**Which of the crystals of space group Pm that contain oxygen has the wanted effective hole mass**

Among 10 crystals of space group Pm that contain oxygen, the aim is one with an effective hole mass of 2.12 mₑ, within 0.08 mₑ. Candidates are calculated one after another with PBE in the unnamed code.

Below is the band gap of each candidate, taken from earlier calculations.

```
candidate      band gap (eV)
Si2GeSnO8                2.0
Mg3CdO4                  1.8
BaZnSeO                  1.0
CaZn3O4                  1.3
Ba4ZnCd3Se4O4            0.6
Mg3ZnSn2O8               2.3
Be2Al3GaO8               3.8
Mg3CdGe4O8               1.4
Zn3CdO4                  0.3
MgZn7O8                  1.0
```

For crystals of space group Pm that contain oxygen, earlier results show a larger effective hole mass mostly in those with a larger band gap. The search follows this. CaZn3O4 comes first. The calculation gives 0.76 mₑ. The value is too low, so a larger band gap is needed. Mg3ZnSn2O8, at 2.3 eV, gives 3.64 mₑ. The linear estimate from the last two results is a band gap of about 1.8 eV. The closest remaining candidate is Mg3CdO4, at 1.8 eV, giving 1.24 mₑ. A linear estimate through the last two results puts the band gap at about 2.0 eV. The nearest remaining crystal, Si2GeSnO8 at 2.0 eV, gives 1.47 mₑ. No crystal was found. Given the results so far and the rule that set the order of the search, the window for the band gap is 2.0 eV to 2.3 eV. None of the remaining candidates lies in that window. The closest result: Si2GeSnO8, with 1.47 mₑ.